Cu3AsP (Pmm2): matching a target lattice parameter a by varying the share of Cu replaced by Pd

The task was to set the share of Cu replaced by Pd so that Cu3AsP (Pmm2) had a lattice parameter a of 3.8514 Å, within 0.0030 Å. Calculations with PBEsol in VASP 6.6.1 answered it. The answer had to come from runs at 0, 16.7, 66.7, 83.3 and 100 %. Those were the only settings allowed.

A first run at 16.7 % came out at 3.7622 Å.

The result fell short. We needed a second point, so we ran at 0 %. The value was 3.7476 Å.

The last step went the wrong way. We crossed to the other side, to 66.7 %. It gave 3.8301 Å.

A linear estimate put the target at about 84 %. The next run used 83.3 %, the nearest setting. Result: 3.8413 Å.

Fitting a straight line to the last two points gave about 98 %. At 100 %, the nearest available setting, the value was 3.8499 Å.

With 3.8499 Å at 100 %, the target was met. In total we made five runs.